The question is at which biaxial strain in the (001) plane the volume per atom of AlAs (zinc blende) reaches 22.728 Å³, within 0.030 Å³, and PBEsol calculations in VASP are used to find it. The calculations can only be done at -1.5, -0.75, 0, +0.75 and +1.5 %, not at values in between.

At 0 %, the first result is 22.921 Å³. Because stretching a crystal usually gives it more volume, a result that is too high points toward −0.75 %. Running that setting gives 22.748 Å³. That meets the target within the tolerance, so we can stop here.